### Screening crystals of two elements for a chosen density

Out of 12 crystals of two elements, which one has a density of 5.96 g/cm³ within 0.60 g/cm³? Candidates are calculated one at a time with LDA in GPAW to answer this. The table below gives the mean atomic mass of each candidate, which is already available.

```
candidate,mean atomic mass (u)
LaH (NiAs type),69.96
TiMo7 (C2/m),89.94
CaC2 (P-1),21.37
NaC12 (P6/mmm),12.86
PdPt3 (Cmmm),172.91
ZrS (WC type),61.64
Sr2Si (antifluorite),67.78
TiO2 (Pbcn),26.62
MnW3 (R-3m),151.61
Ta3Mo (Fm-3m),159.70
MnPt (CsCl type),125.01
NiW3 (Fm-3m),152.55
```

The choice of candidates is guided by earlier results for crystals of two elements, in which a higher mean atomic mass has mostly gone together with a higher density. The first candidate is NiW3, and its density comes out at 17.85 g/cm³. That is too high, so the next candidate should have a mean atomic mass that is lower: ZrS, with 61.64 u. It gives 6.06 g/cm³. That matches the target of 5.96 g/cm³, and the search ends after two runs.